# The elastic constant C11 of crystals that contain yttrium: a targeted screening

The task is to find, among 10 crystals that contain yttrium, a crystal with an elastic constant C11 of 111.29 GPa to within 10.00 GPa. Each candidate is calculated in turn with PBEsol in VASP. Values of the mean nearest-neighbour distance from earlier calculations are available for all candidates and appear in the table that follows.

```
candidate     structure  mean nearest-neighbour distance (Å)
Y3Mg2Sn           P-3m1                               3.1555
NaYF4              R-3m                               2.2475
YInAg2          Heusler                               2.9781
Y3Al2InN6          P31m                               2.0210
YZnPb      half-Heusler                               2.8768
YPt3         Cu3Au type                               2.8725
YGaInN3            P3m1                               2.2687
Cs2NaYBr6         Fm-3m                               3.0068
Na3CaYTe4         P-43m                               2.9945
YSc2N3            P-3m1                               2.2872
```

Previous results for crystals that contain yttrium suggest that their elastic constant C11 mostly falls as the mean nearest-neighbour distance rises, being lower where the mean nearest-neighbour distance is larger. This relation guided which candidates were tried.

The search starts with Cs2NaYBr6, for which the elastic constant C11 is 36.75 GPa. This is too low, so a crystal with a smaller mean nearest-neighbour distance comes next: YPt3, whose mean nearest-neighbour distance is 2.8725 Å. It gives 283.58 GPa. The straight line through the last two points reaches the target at a mean nearest-neighbour distance near 2.9662 Å, and YInAg2, whose mean nearest-neighbour distance of 2.9781 Å is closest among those left, yields 107.34 GPa. Since this result lies within the tolerance, the crystal is the one sought, and no further candidates were needed.